The goal is to find, among 11 crystals of two elements, a crystal with a volume per atom of 14.8 Å³. A deviation of 1.0 Å³ is accepted. The volume per atom of each candidate is computed separately with B3LYP in VASP 6.6.1.

For every candidate, the mean atomic mass is known in advance. It is listed below.

| candidate | structure | mean atomic mass (u) |
|---|---|---|
| InAs | WC type | 94.87 |
| CdTe | zinc blende | 120.00 |
| SiO | CsCl type | 22.04 |
| InTe | rock salt | 121.21 |
| GaAs | rock salt | 72.32 |
| PtSe | WC type | 137.03 |
| GaN | zinc blende | 41.87 |
| LiCl | rock salt | 21.20 |
| SnSe | zinc blende | 98.84 |
| ScS | rock salt | 38.51 |
| PtSe | rock salt | 137.03 |

Earlier results for crystals of two elements show that those with a higher mean atomic mass mostly have a larger volume per atom. This trend guides the choice of candidates.

The calculation for InTe comes first. It yields 32.0 Å³. Too high, so we move to a lower mean atomic mass. The candidate is GaN, at 41.87 u. The calculation yields 11.8 Å³. This is too low. A crystal with a higher mean atomic mass is next: InAs, with 94.87 u. It gives 30.1 Å³. The result exceeds the target. So we choose GaAs, whose mean atomic mass is lower at 72.32 u. Its result is 20.3 Å³. The search does not find the wanted crystal. Its mean atomic mass is expected between 41.87 u and 72.32 u, according to the results and the guiding rule. No untried candidate has a mean atomic mass in that interval. The best result so far belongs to GaN, with 11.8 Å³. This conclusion rests on four runs in total.